At which pressure does the minimum direct gap of Sr2HfTiO6 (P4/mmm) reach 2.56 eV, within 0.01 eV? I answer this with PBEsol calculations in VASP 6.6.1. You can choose among 0, 3, 6, 9 and 12 GPa, since these are the settings at which runs can be done.

I begin with 0 GPa, which yields 2.52 eV.
My first run already used a setting at one end of the range, and its value came out too low. That leaves only settings on one side, so I try 6 GPa next. It gives 2.59 eV.
A straight line through the last two runs reaches the target at about 3.4 GPa. The nearest setting available is 3 GPa, and it gives 2.56 eV.
That is within the tolerance, which ends the search.

All runs from this section appear in the table below, in the same order as I made them.

\begin{tabular}{lr}
\hline
pressure (GPa) & minimum direct gap (eV) \\
\hline
0 & 2.52 \\
6 & 2.59 \\
3 & 2.56 \\
\hline
\end{tabular}